Our question is which of 10 films with (11-20) faces that contain carbon has a work function of 2.803 eV, allowing a tolerance of 0.040 eV. We calculate the work function with r2SCAN in VASP, one candidate after another.

The mean nearest-neighbour distance of each candidate is already known from earlier calculations, and the table below lists it.

<table>
<tr><th>candidate</th><th>crystal structure</th><th>film</th><th>mean nearest-neighbour distance (Å)</th></tr>
<tr><td>ScBC(11-20)</td><td>P6_3/mmc</td><td>4.4 Å</td><td>1.880</td></tr>
<tr><td>TaNbC(11-20)</td><td>P3m1</td><td>7.8 Å</td><td>2.119</td></tr>
<tr><td>TaNbC2(11-20)</td><td>P-6m2</td><td>7.4 Å</td><td>2.081</td></tr>
<tr><td>Zr2CN(11-20)</td><td>R-3m</td><td>4.9 Å</td><td>2.250</td></tr>
<tr><td>TiMoC2(11-20)</td><td>R-3m</td><td>7.6 Å</td><td>2.086</td></tr>
<tr><td>NbSi3C4(11-20)</td><td>R3m</td><td>7.8 Å</td><td>1.860</td></tr>
<tr><td>SnC(11-20)</td><td>R-3m</td><td>3.5 Å</td><td>1.779</td></tr>
<tr><td>Y2C(11-20)</td><td>R-3m</td><td>7.1 Å</td><td>2.289</td></tr>
<tr><td>NbVC(11-20)</td><td>P3m1</td><td>6.0 Å</td><td>2.015</td></tr>
<tr><td>MoSiC2(11-20)</td><td>R3m</td><td>6.2 Å</td><td>1.872</td></tr>
</table>

For films with (11-20) faces that contain carbon, earlier results suggest that a larger mean nearest-neighbour distance usually goes together with a smaller work function. This gives us a useful hint about which candidate to try next. A first calculation for Zr2CN(11-20) gives 3.224 eV. The result is too high. Following our rule, we turn to Y2C(11-20), which has a larger mean nearest-neighbour distance of 2.289 Å, and obtain 2.815 eV. So this is the crystal we were looking for, with a result close enough to 2.803 eV. The search took two runs.